The density of Al2SbP (P3m1) depends on the pressure. We look for the setting that gives 3.508 g/cm³, within 0.005 g/cm³. Each run uses r2SCAN+D4 in VASP 6.6.1. We can run the calculation only at 0, 0.5, 1 and 2 GPa.

At 0.5 GPa the calculation gives 3.531 g/cm³.

Here pressure raises the density. Our result is too high, so 0 GPa is the sensible next step. It yields 3.506 g/cm³.

This lies within the tolerance of the target, so the search ends.

Interpolation between the runs puts exactly 3.508 g/cm³ at about 0.040 GPa.